Calculations with PBE+D3(BJ) in VASP 6.6.1 are used to find the pressure at which the density of ZnSiN2 (R3m) equals 4.875 g/cm³ within 0.010 g/cm³. The choice is limited to 0, 3, 6 and 9 GPa, since calculations are possible at these settings and at no others.

A first run at 0 GPa yields 4.797 g/cm³. It is known that pressure raises the density. Because the current value is too low, the next run used 3 GPa and obtained 4.874 g/cm³. This is within the tolerance. The search is complete after two runs.